This section determines the biaxial strain in its plane at which the mean nearest-neighbour distance of GaIn3Se4 (single layer) equals 2.5820 Å to within 0.0020 Å, using PBEsol calculations in VASP. Within the present scheme, calculations are possible exclusively at 0, +1, +2 and +4 %.

The initial run is made at 0 % and yields 2.5688 Å. The current value is too low. It is known that stretching a crystal usually moves its atoms apart. The search therefore moves to +2 %, which yields 2.5870 Å. From a linear estimate based on the last two runs, the target lies at about +1.5 %. The next run is therefore made at +1 %, the nearest available setting, and gives 2.5778 Å. The available settings do not include one that reaches 2.5820 Å within the tolerance. The results for the neighbouring settings +1 % and +2 % lie on either side of it, with +1 % the closer at 2.5778 Å. Linear interpolation between these results gives about +1.5 %.